**Screening of crystals of space group I4/m for bulk modulus**

The aim is to find, among 11 crystals of space group I4/m, one with a bulk modulus of 252.42 GPa to within 7.00 GPa. Candidates are calculated one after another using SevenNet-l3i5 in SevenNet.

Values of the mean nearest-neighbour distance, taken from earlier calculations, are shown for every candidate in the table.

| candidate | mean nearest-neighbour distance (Å) |
|---|---|
| Hf5Se4 | 2.76 |
| VW4N5 | 2.07 |
| CoNi4 | 2.48 |
| Mg5TeS4 | 2.54 |
| Ta4C5 | 2.19 |
| Mg4VO5 | 2.12 |
| Ti4CrN5 | 2.09 |
| Nb5Se4 | 2.66 |
| Zr4CrN5 | 2.21 |
| Ti5Se4 | 2.58 |
| Hf4CrN5 | 2.24 |

Earlier results for crystals of space group I4/m show that those with a larger mean nearest-neighbour distance mostly have a lower bulk modulus, and this guides the choice. First in line is Ta4C5. Its calculated bulk modulus is 265.74 GPa. Too high a result leads to Hf4CrN5, a candidate with a larger mean nearest-neighbour distance (2.24 Å). The calculation gives 248.07 GPa. Since its value falls within the tolerance, this crystal is the one sought.